Problem: which of 13 crystals that contain aluminium has a Young's modulus of 174.5 GPa, within 6.0 GPa? I calculate the Young's modulus with MACE-MPA-0 in MACE, one candidate at a time.

The table below shows the volume per atom for every candidate, taken from earlier calculations.

| candidate | structure | volume per atom (Å³) |
|---|---|---|
| AlGaCu2O4 | P-3m1 | 10.862 |
| AlCuAg | P3m1 | 15.218 |
| Al2Ga2SbAs3 | Pm | 24.846 |
| AlCoRuSn | P4mm | 14.340 |
| Al6CoNi | P-6m2 | 14.006 |
| Al2GaIn3Sb6 | P-4m2 | 32.825 |
| AlRh | CsCl type | 13.513 |
| AlCd2Cu5 | I4/mmm | 14.348 |
| TiAlCo | I4mm | 13.883 |
| Al2Co3Ni2Cu3 | Pm | 11.904 |
| Al6AsP2N3 | P3m1 | 15.475 |
| Al2Ag2SO3 | C2 | 14.986 |
| Al3Ga3As4N2 | P3m1 | 18.949 |

Among crystals that contain aluminium, a larger volume per atom has mostly gone with a lower Young's modulus in earlier results, and this guides my choice. For Al6AsP2N3, my first candidate, I obtain 116.7 GPa. Too low. I move to a smaller volume per atom and choose Al2Co3Ni2Cu3 (11.904 Å³), which gives 174.1 GPa. With 174.1 GPa, Al2Co3Ni2Cu3 is close enough to 174.5 GPa. The search took two runs.